At what biaxial strain in the (001) plane does the mean nearest-neighbour distance of MgVPCl (P4/mmm) reach 2.573 Å, within 0.001 Å? Calculations with PBE in VASP are used to answer this. Calculations are available only at -2.25, -1.5, -0.75 and 0 %.

The search begins at 0 %, with a result of 2.559 Å.

The first run sat at the limit of the available settings and fell short of the target. The next run, with −0.75 %, gives 2.564 Å.

A straight line through the last two runs reaches the target at about −2.10 %. The nearest available setting is −2.25 %, which gives 2.573 Å.

This run is within the tolerance, and the search concludes after three runs.